# Adjustment of biaxial strain in the (001) plane for a prescribed mean nearest-neighbour distance of YH3 (Fm-3m)

The biaxial strain in the (001) plane at which the mean nearest-neighbour distance of YH3 (Fm-3m) comes to 2.2098 Å, within 0.0004 Å, is sought. Calculations were performed with PBEsol in the unnamed plane-wave code. No settings other than -2.4, -1.2, 0, +1.2 and +2.4 % were considered in the calculations.

The search is started at 0 %, where 2.2088 Å is obtained.

The next run used +1.2 %, which gave 2.2109 Å. This setting was chosen on the side indicated by physics, since stretching a crystal usually moves its atoms apart and the preceding value was too low.

The closest result, 2.2088 Å, was obtained with 0 %, but it lies outside the tolerance, as does the result for the other neighbouring setting. Of the two settings, 0 % and +1.2 %, neither reaches 2.2098 Å, which lies between their results. Linear interpolation gives about +0.6 %.